The aim of this part of the work was to locate the biaxial strain in the (010) plane for which the minimum direct gap of ZrHf2TiO8 (Pm) equals 2.990 eV within a tolerance of 0.010 eV. The calculations were carried out with PBEsol in GPAW 26.7.0. Since runs are possible only at 0, +1.5, +3 and +4.5 %, the answer is restricted to these values.

Starting at 0 %, we obtain 3.051 eV. With the first run at the edge of the range giving too high a value, the search could continue in one direction only, and the run at +1.5 % then gave 2.988 eV. This value lies within the tolerance, so the search was complete after two runs.